This section determines the biaxial strain in the (001) plane at which the strain normal to the plane of ZrTi2CrC4 (C2/m) reaches 0.3 %, within 0.1 %. The question is answered by calculations with PET-OMat-S in UPET 0.3.1. The set of permitted settings comprises -1, -0.5, +0.5 and +1 % and nothing beyond these.

The starting point is +1 %, which gives -0.6 %. It is known that a crystal that is stretched in a plane usually gets thinner across it. As the value at this stage is too low, the search proceeds to +0.5 %, which gives -0.3 %.

According to a linear estimate from the last two runs, the target lies at about -0.50 %. The calculation is carried out at -0.5 %, the nearest available setting, and produces 0.3 %. The result is therefore close enough to the target of 0.3 %, and the search ends after three runs.